# A crystal with a chosen net spin moment per atom among crystals that contain aluminium

The task is to find, among 11 crystals that contain aluminium, a crystal whose net spin moment per atom is 1.206 μB within 0.040 μB. Calculations with r2SCAN in the unnamed code treat one candidate after another. Each crystal structure had been relaxed with PBE beforehand.

The candidates and their densities of states near the Fermi level, as found in earlier calculations, are these:

```
candidate   structure  DOS within 0.2 eV of the Fermi level (states/eV per atom)
Mn2AlSb          P2_1                                                      0.569
AlFe6AsN2       I-42m                                                      0.619
Al2CoPt        P4/mmm                                                      0.266
MnCrAlSb         P2_1                                                      0.551
MnAl2B6          R-3m                                                      0.225
Al2CoNi        P4/mmm                                                      0.347
TiAl2CoPt2       Amm2                                                      0.506
MnAl2Cu        P4/mmm                                                      0.383
MnAl2Ni        P4/mmm                                                      0.476
MnAl2Co        P4/mmm                                                      0.342
MnAlNiSi        F-43m                                                      0.463
```

The choice of candidate follows a pattern seen earlier for crystals that contain aluminium. Where the density of states near the Fermi level is higher, the net spin moment per atom is mostly larger as well.

For MnAl2Ni, calculated first, the result is 0.673 μB. To raise the result, we choose AlFe6AsN2, whose density of states near the Fermi level of 0.619 states/eV per atom is higher. The calculation gives 1.181 μB. With a value this close to the target of 1.206 μB, this crystal is the answer, found after two runs.